Which of the crystals that contain indium has the wanted shear modulus

Using GFN1-xTB in tblite, we calculate the shear modulus of 8 crystals that contain indium one by one until we find a shear modulus of 20.6 GPa within 0.6 GPa. Before starting, it helps to collect what earlier calculations tell us about the volume per atom of each candidate:

```
candidate	structure	volume per atom (Å³)
GaIn6P7	R3m	25.89
Al4GaIn3As2P6	Cm	23.17
AlIn4AsP4	Imm2	25.54
ScIn6BN8	P-42m	13.97
Al4Ga3InAs2P6	Pm	22.43
In7As3P4	Cm	27.16
Al2Ga3InP6	Cm	22.56
In5SbP4	I-4	27.77
```

Among crystals that contain indium, a larger volume per atom has so far mostly gone with a lower shear modulus. This guides the choice of the next candidate. Our first candidate, ScIn6BN8, gives 35.4 GPa. The value exceeds the target. Next is Al4GaIn3As2P6, with a larger volume per atom, namely 23.17 Å³. The calculation gives 27.4 GPa. The value exceeds the target, so In5SbP4, with a larger volume per atom of 27.77 Å³, comes next and gives 20.4 GPa. This crystal matches the target of 20.6 GPa, and the search ends after three runs.